We search 14 crystals that contain titanium for one with a formation energy of -0.63 eV/atom, within 0.10 eV/atom, and calculate each candidate in turn with PBEsol in SIESTA 5.4.2. Earlier calculations give the volume per atom for every candidate, as the following table shows.

```
candidate,structure,volume per atom (Å³)
HfTi3O8,P2/m,10.9
TiTaRu2,P4/mmm,14.9
Ti2ZnPd,P4/mmm,15.1
TiV2MoN4,P3m1,9.1
Sr2ZrTiO6,P4/m,12.9
TiNb5C5,Cm,11.8
TiCoSi,Pnma,12.7
Ti2AlN3,P6_3mc,11.5
TiMoN2,P-6m2,9.7
TiNb3N4,Pm-3m,10.3
TiMo2SnSe8,C2/m,22.6
TiV,Cmmm,14.7
Ti2SO3,Amm2,12.1
Hf3TiCN3,I4mm,11.2
```

Earlier results for crystals that contain titanium show that those with a larger volume per atom mostly have a higher formation energy. We use this to guide the choice. For Sr2ZrTiO6, the first candidate, we get -3.45 eV/atom. Since the value is too low, we try Ti2ZnPd, which has a larger volume per atom (15.1 Å³). It gives -0.36 eV/atom. A straight line through the last two results puts the target at a volume per atom of about 14.9 Å³. Of the crystals left, TiTaRu2 comes nearest, with 14.9 Å³. It gives -0.54 eV/atom. The search therefore ends with this crystal as the one we are looking for.